## A target longitudinal speed of sound among crystals of space group P-6m2

The question is which of 11 crystals of space group P-6m2 reaches a longitudinal speed of sound of 6.0 km/s, with a tolerance of 0.2 km/s. PET-OMat-S calculations in UPET test one candidate at a time.

The table lists the mean nearest-neighbour distance for each candidate, taken from earlier calculations.

| candidate | mean nearest-neighbour distance (Å) |
|---|---|
| TiTaCo6 | 2.4943 |
| Zr5HfN6 | 2.2916 |
| Ta2Nb3N5 | 2.2360 |
| Cu2SnBi | 2.6430 |
| CoRu2Mo | 2.6022 |
| FeCo2Pd | 2.5088 |
| TiCo6W | 2.4910 |
| RbGa6Au4 | 2.7834 |
| W2MoC3 | 2.2053 |
| WMo3N4 | 2.1704 |
| InCu2Sb | 2.6136 |

Within crystals of space group P-6m2, mean nearest-neighbour distance and longitudinal speed of sound mostly move in opposite directions in earlier results, with a larger mean nearest-neighbour distance giving a lower longitudinal speed of sound. This guides which candidate comes next.

The first candidate is RbGa6Au4, and its longitudinal speed of sound comes out as 3.1 km/s. That lies below the target. Choosing a smaller mean nearest-neighbour distance leads to TiTaCo6, at 2.4943 Å, which gives 5.6 km/s. A straight line through the last two results puts the target at a mean nearest-neighbour distance of about 2.4480 Å. Of those left, TiCo6W comes nearest (2.4910 Å), and it gives 5.9 km/s. This crystal meets the target within the tolerance, which ends the search.